Here is how I searched 13 crystals of space group P6_3mc for a maximum zone-centre phonon frequency without LO shift of 371.3 cm⁻¹, within 40.0 cm⁻¹. The runs used PBEsol in VASP, one candidate at a time.

Earlier calculations give the mean nearest-neighbour distance for each candidate:

\begin{tabular}{lr}
\hline
candidate & mean nearest-neighbour distance (Å) \\
\hline
RbCdBr3 & 2.962 \\
SiSnC2 & 1.954 \\
LiCSN & 1.478 \\
SiGe & 2.394 \\
WSiC2 & 1.928 \\
ZnO & 1.974 \\
TiSiO4 & 1.655 \\
MgScPtSi & 2.653 \\
RbCdCl3 & 2.808 \\
RbCdI3 & 3.186 \\
CaInAsO & 2.290 \\
CaAlSbO & 2.145 \\
SiGe3 & 2.407 \\
\hline
\end{tabular}

For crystals of space group P6_3mc, earlier results show a clear trend. A larger mean nearest-neighbour distance usually means a lower maximum zone-centre phonon frequency without LO shift. So I picked candidates with that in mind. RbCdI3 came first, with a result of 146.0 cm⁻¹. That is too low, so I picked a crystal with a smaller mean nearest-neighbour distance: RbCdBr3, at 2.962 Å. It gave 185.8 cm⁻¹. Drawing a straight line through the last two points gives a mean nearest-neighbour distance of roughly 1.918 Å. WSiC2, at 1.928 Å, is the nearest one left. It gave 781.4 cm⁻¹. A linear estimate from the last two results points to a mean nearest-neighbour distance near 2.640 Å. The closest remaining candidate is MgScPtSi (2.653 Å). The result was 343.3 cm⁻¹. This one fits, so I stopped here.